Selecting from films with (001) faces by ionisation energy

Among 12 films with (001) faces, which has an ionisation energy of 6.309 eV, within 0.090 eV? We calculate the ionisation energy for one candidate after another with PBEsol in VASP 6.6.1.

For each candidate, the mean nearest-neighbour distance from earlier calculations is:

```json
[
  {"candidate": "AgCl(001)", "crystal structure": "rock salt", "film": "5.4 Å", "mean nearest-neighbour distance (Å)": 2.6598},
  {"candidate": "Mg4ZnO5(001)", "crystal structure": "Immm", "film": "14.9 Å", "mean nearest-neighbour distance (Å)": 2.0632},
  {"candidate": "PbSe(001)", "crystal structure": "rock salt", "film": "12.2 Å", "mean nearest-neighbour distance (Å)": 2.8672},
  {"candidate": "SrInP(001)", "crystal structure": "–", "film": "9 Å, In at the surface", "mean nearest-neighbour distance (Å)": 2.6959},
  {"candidate": "NiWO4(001)", "crystal structure": "P2/c", "film": "7.4 Å", "mean nearest-neighbour distance (Å)": 1.8512},
  {"candidate": "PtSb2(001)", "crystal structure": "Pa-3", "film": "12.9 Å", "mean nearest-neighbour distance (Å)": 2.6263},
  {"candidate": "ScGaN2(001)", "crystal structure": "Fd-3m", "film": "6.5 Å", "mean nearest-neighbour distance (Å)": 2.1325},
  {"candidate": "NaClO3(001)", "crystal structure": "P2_1/m", "film": "6.2 Å", "mean nearest-neighbour distance (Å)": 1.7049},
  {"candidate": "CdSe2O5(001)", "crystal structure": "C2/c", "film": "13.1 Å", "mean nearest-neighbour distance (Å)": 1.7765},
  {"candidate": "TiSiO4(001)", "crystal structure": "P2_1", "film": "4.8 Å", "mean nearest-neighbour distance (Å)": 1.6497},
  {"candidate": "CaSe(001)", "crystal structure": "rock salt", "film": "14.7 Å", "mean nearest-neighbour distance (Å)": 2.9089},
  {"candidate": "TaNO(001)", "crystal structure": "C2/m", "film": "12.8 Å", "mean nearest-neighbour distance (Å)": 1.9366}
]
```

Among films with (001) faces, a larger mean nearest-neighbour distance mostly goes with a lower ionisation energy, according to earlier results. The search uses this rule.

Start with Mg4ZnO5(001). The result is 4.646 eV.

This is too low, so a crystal with a smaller mean nearest-neighbour distance is tried next: NaClO3(001), whose mean nearest-neighbour distance is 1.7049 Å. It gives 6.765 eV.

A linear estimate based on the last two runs points to a mean nearest-neighbour distance of about 1.7820 Å. CdSe2O5(001), at 1.7765 Å, is the nearest remaining choice and gives 6.645 eV.

This result is too high. A crystal with a larger mean nearest-neighbour distance is tried next. That is TaNO(001), with a mean nearest-neighbour distance of 1.9366 Å. It gives 6.096 eV.

The line through the two most recent results reaches the target near a mean nearest-neighbour distance of 1.8745 Å. We take NiWO4(001) (1.8512 Å) and obtain 6.320 eV.

The result meets the target of 6.309 eV, so this is the crystal that was looked for.